Looking for the right mean nearest-neighbour distance among crystals that contain germanium

The task is to find, among 9 crystals that contain germanium, a crystal whose mean nearest-neighbour distance is 2.1285 Å within 0.0300 Å. We use CHGNet 0.3.0 in the chgnet package and calculate one candidate after the other. For every candidate, the mean atomic mass is known in advance. Here are the values:

| candidate | structure | mean atomic mass (u) |
|---|---|---|
| Si3GeO8 | R-3 | 24 |
| Si2GeC | R3m | 35 |
| WMoSi3Ge | Amm2 | 73 |
| CoGe | CsCl type | 66 |
| SiGe3C4 | P-43m | 37 |
| Si7GeC8 | P3m1 | 23 |
| CsRbGeF6 | F-43m | 45 |
| GeO2 | C2 | 35 |
| Si5Ge3 | P3m1 | 45 |

For crystals that contain germanium, a higher mean atomic mass mostly goes with a larger mean nearest-neighbour distance, according to earlier results. This helps us decide which candidate to try.

We start with Si3GeO8. Its mean nearest-neighbour distance is 1.8215 Å. That is too low, so the next candidate should have a higher mean atomic mass: SiGe3C4, with 37 u. It gives 1.9373 Å. The result is below the target. We therefore pick a crystal with a higher mean atomic mass, CsRbGeF6 (45 u), and get 2.1432 Å. This lies within the tolerance of the target, so we have found our crystal.